The target is a volume per atom of 11.523 Å³ for MgAlInO4 (R3m), with a tolerance of 0.006 Å³. The strain along [1-100] under uniaxial stress is varied between runs, each calculated with PBE in the unnamed code. At settings other than -1, 0, +1 and +2 %, no runs could be done.

A first run is made at +2 %. It gives 11.604 Å³. The current result is too high, and stretching a crystal usually gives it more volume. This fixes the side on which the next setting is chosen. At +1 % the calculation gives 11.562 Å³. A linear estimate from the last two results places the target near +0.1 %. The run is made at 0 %, the closest available setting, and yields 11.520 Å³. Since this value satisfies the tolerance, the search terminates after three runs.